# Identification of a crystal with a prescribed maximum zone-centre phonon frequency without LO shift among crystals of space group F-43m

Calculations with SevenNet-0 in SevenNet are performed on one candidate at a time to find which of 13 crystals of space group F-43m has a maximum zone-centre phonon frequency without LO shift of 1910.82 cm⁻¹, within 40.00 cm⁻¹. The mean nearest-neighbour distance of each candidate, known from earlier calculations, is listed in the following table.

| candidate | mean nearest-neighbour distance (Å) |
|---|---|
| ZrMnAlCo | 2.65 |
| NaSrLaTeO6 | 2.14 |
| SiCO4 | 1.42 |
| SrMgFeH6 | 1.79 |
| MgZnIn4O8 | 2.10 |
| TiNiCu2 | 2.54 |
| TiNbAlMo | 2.77 |
| AlCu2Mo | 2.60 |
| LiInIr4O8 | 2.09 |
| TaMnAlRu | 2.64 |
| TaMnAlCo | 2.59 |
| KEuHfWO6 | 2.19 |
| FeCoNi2 | 2.43 |

Among crystals of space group F-43m, a larger mean nearest-neighbour distance has been found in earlier results to go mostly with a lower maximum zone-centre phonon frequency without LO shift, and the selection was guided accordingly. For FeCoNi2, the first crystal calculated, the maximum zone-centre phonon frequency without LO shift comes out as 259.63 cm⁻¹. To raise the result, a crystal with a smaller mean nearest-neighbour distance is selected: SrMgFeH6 (1.79 Å). Its calculation yields 1930.34 cm⁻¹. This crystal meets the target within the tolerance and is thus the one being looked for.